# A search among crystals of space group C2 for a prescribed band gap

Which of 11 crystals of space group C2 has a band gap of 7.1 eV, to within 0.2 eV? To answer this, candidates are calculated one after another with LDA in CP2K 2026.2.

Values of the volume per atom from earlier calculations are listed below for all candidates.

| candidate | volume per atom (Å³) |
|---|---|
| Cd2AsP3 | 21.942 |
| Si5Ge7 | 18.768 |
| AlGa2In3Sb4P2 | 27.719 |
| Ga2In4Sb3As2P | 27.981 |
| MgZn3Se2S2 | 21.125 |
| Ge2CO6 | 10.600 |
| AlGa2As2P | 21.390 |
| B3AsO6 | 10.445 |
| Si2CO6 | 9.854 |
| AlGa3In2P6 | 21.359 |
| Mg2Ge2As3P | 23.317 |

Among crystals of space group C2, a larger volume per atom has in earlier results mostly gone with a smaller band gap, and the selection is guided accordingly.

The first calculation, for Ga2In4Sb3As2P, gives 0.0 eV. Since the result is too low, the search moves to a smaller volume per atom. The candidate Si2CO6, whose volume per atom is 9.854 Å³, gives 7.2 eV. Accordingly, this is the crystal sought, and the search is concluded.